The question is which share of C replaced by Si brings the volume per atom of C (diamond) to 9.8 Å³, within 0.7 Å³. Calculations with LDA in CP2K answer it. The available settings are 0, 25, 50, 87.5 and 100 %. No others can be run.

The first run, at 0 %, gives 5.5 Å³.
The first setting lay at the edge of the range. The resulting value was too low. The search could only continue in one direction. It continued with 50 %. The value there is 10.1 Å³.
The result lies within the tolerance. No further runs are needed.
By interpolation, the setting for exactly 9.8 Å³ is about 46.7 %.